For CuSn (NiAs type), a volume per atom of 17.489 Å³ is wanted, within 0.090 Å³. The pressure that gives it is found from PBEsol calculations in VASP. Only the settings 0, 3, 6 and 9 GPa are available for runs.

The starting point is 0 GPa. There, 18.322 Å³ is found. 3 GPa is chosen next. The reason is that the current value is too high and pressure lowers the volume per atom. The run at 3 GPa gives 17.766 Å³.

The step went the right way. It fell short, so 6 GPa is taken next. It gives 17.300 Å³. The target of 17.489 Å³ is bracketed by 3 GPa and 6 GPa. These settings are neighbours, so nothing lies between them. Neither result is within the tolerance. 6 GPa gives the closest value, 17.300 Å³. The estimate from a straight line between the two is about 4.8 GPa.